We determine the pressure at which the density of Ca2SiO4 (I4/mmm) reaches 3.87 g/cm³ to within 0.01 g/cm³, using rigid-ion Morse calculations in LAMMPS. The settings considered here are limited to 0, 4, 8 and 16 GPa.

A first run is performed at 0 GPa and gives 3.72 g/cm³.
The result to date is too low. It is established that pressure raises the density, so the search continues with 4 GPa, for which a value of 3.80 g/cm³ is obtained.
A linear estimate from the two latest runs gives approximately 7.5 GPa. Running at the nearest available setting, 8 GPa, yields 3.87 g/cm³.
As this matches 3.87 g/cm³ within the tolerance, the procedure is complete after three runs.